Here's a search for the share of Si replaced by Sn at which Si (diamond) has a density of 2.366 g/cm³ (tolerance 0.200 g/cm³). All runs are MACE-MPA-0, done in MACE. For reference, the setup only allows runs at 0, 12.5, 50, 75 and 100 %.

The first setting tried is 75 %, which gives 5.134 g/cm³.

Too high. With only one point it isn't clear which way to move, so I tried 50 % next and got 4.466 g/cm³.

The value moved towards the target without reaching it, so 12.5 %, further along, is next. It comes out at 2.946 g/cm³.

That was a step in the right direction but too small. At 0 %, further on, the result is 2.283 g/cm³.

That sits within the tolerance of the target, so no further runs are needed. Total: four runs.

Between the calculated settings, interpolation puts exactly 2.366 g/cm³ at around 1.6 %.